PBEsol calculations with VASP locate the biaxial strain in the (001) plane giving LiNbO3 (Pna2_1) a density of 4.587 g/cm³ (tolerance 0.010 g/cm³). The accessible settings are restricted to -1.2, 0, +1.2 and +2.4 %.

The run at 0 % returns 4.671 g/cm³.

The result so far is too high. Given that stretching a crystal usually lowers its density, +1.2 % is run next and yields 4.591 g/cm³. The result lies within tolerance, so the search stops after two runs.